The question here is at which biaxial strain in the (100) plane the volume per atom of Al2InN3 (Cm) reaches 12.23 Å³, within 0.02 Å³. I answered it with PET-OMat-S+D3(BJ) calculations in UPET. Only a fixed set of settings could be run, namely -1.6, -0.8, 0, +0.8 and +1.6 %.

I began at +0.8 %, which gave 12.11 Å³.

The last result was too low, and because stretching a crystal usually gives it more volume, the following run used +1.6 %. It returned 12.23 Å³.

This meets the target: at +1.6 %, the value is 12.23 Å³. The search took two runs.